## Log: screening crystals of two elements by density of states near the Fermi level

Goal: among 12 crystals of two elements, one with a density of states near the Fermi level of 0.12 states/eV per atom, within 0.02 states/eV per atom. I run PBE+SOC in SIESTA on the candidates one after the other. Earlier calculations give the following volumes per atom for the candidates:

```
candidate  structure  volume per atom (Å³)
ScN        rock salt                11.522
Ag2F       CdI2 type                15.383
SrCd       CsCl type                32.781
HfN        rock salt                11.735
InCu            R-3m                18.623
ScSb       rock salt                25.721
CuSn            R-3m                19.402
MgAg       CsCl type                18.704
ScS        rock salt                17.812
Sn7C            Amm2                31.616
Pb7C            Amm2                34.691
NaSr       CsCl type                44.319
```

Earlier results for crystals of two elements show that those with a larger volume per atom mostly have a higher density of states near the Fermi level. I use this to choose the next candidate.

First run: CuSn, with a density of states near the Fermi level of 0.35 states/eV per atom.

The result is above the target, so I picked ScN, with a smaller volume per atom of 11.522 Å³. Result: 0.02 states/eV per atom.

A straight line through the last two results puts the target at a volume per atom of about 13.910 Å³. Among those left, Ag2F comes nearest (15.383 Å³), and it gives 0.13 states/eV per atom.

Close enough to 0.12 states/eV per atom. This is the one.